Goal: find the pressure at which the volume per atom of LaB6 (Pm-3m) equals 9.86 Å³ to within 0.05 Å³. Method: PBEsol calculations in the unnamed code. The available settings are -2, -1, 0, 1.8, 4.2, 9, 18, 30, 45 and 60 GPa. Values between them cannot be run.

Starting at 0 GPa, the calculation gives 10.06 Å³.

At this point the result is too high. It is known that pressure lowers the volume per atom. Applying this, the next setting is 4.2 GPa, and the run gives 9.84 Å³.

The result meets the target of 9.86 Å³ within the tolerance. The search stops here.